A band gap of 2.0 eV, to within 0.1 eV, is sought among 12 crystals that contain indium. Each candidate in turn is calculated with HSE06@PBE in GPAW 26.7.0. The geometries were taken from an earlier relaxation with PBEsol.

The mean atomic mass of each candidate is already known and is listed below.

| candidate | structure | mean atomic mass (u) |
|---|---|---|
| KSrIn3P4 | P-43m | 66.1 |
| InAlSb2 | Pmn2_1 | 96.3 |
| AlInSbP | R3m | 73.6 |
| In2HgSe4 | I-4 | 106.6 |
| AlGa2InP2N2 | Pm | 46.4 |
| NbInGe2O6 | P4/mmm | 44.9 |
| AlIn3As2P2 | Fmm2 | 72.9 |
| NaIn2AgS4 | C2/m | 61.1 |
| Cs2NaInF6 | Fm-3m | 51.8 |
| GaInN2 | Pmc2_1 | 53.1 |
| NaInS2 | R-3m | 50.5 |
| AlInP2 | R3m | 50.9 |

The choice is guided by earlier results for crystals that contain indium: within that group, those with a higher mean atomic mass mostly show a smaller band gap.

The first calculation, for NaInS2, yields 2.8 eV.

Too high, so the search moves to a higher mean atomic mass. NaIn2AgS4, at 61.1 u, yields 2.0 eV.

This is the crystal sought, as its value is close enough to 2.0 eV.